The goal is an energy above the undeformed crystal of 4.5 meV/atom for GaAs (zinc blende), within 0.3 meV/atom, by adjusting the shear strain ε_xy. The runs below were done with LDA in the unnamed plane-wave code. Runs can be set up at +0.86, +1.14, +1.43, +1.71 and +2 %, but not at any setting other than these.

I started at +1.14 %, which gives 2.1 meV/atom. The value so far is too low. Since the energy rises as the crystal is deformed further, the next setting to try is +1.43 %, which gives 3.3 meV/atom. The last step went the right way but not far enough, so the next run is at +2 %, further on. It gives 6.4 meV/atom. The target lies between the results at +1.43 % and +2 %, so the next run is at +1.71 %, between the two. It gives 4.7 meV/atom. At +1.71 % the result, 4.7 meV/atom, is close enough to 4.5 meV/atom, so the search ends after four runs.

The full list of runs, in the order they were carried out, is below.

```
strain (%)  energy above the undeformed crystal (meV/atom)
1.14                                                   2.1
1.43                                                   3.3
2                                                      6.4
1.71                                                   4.7
```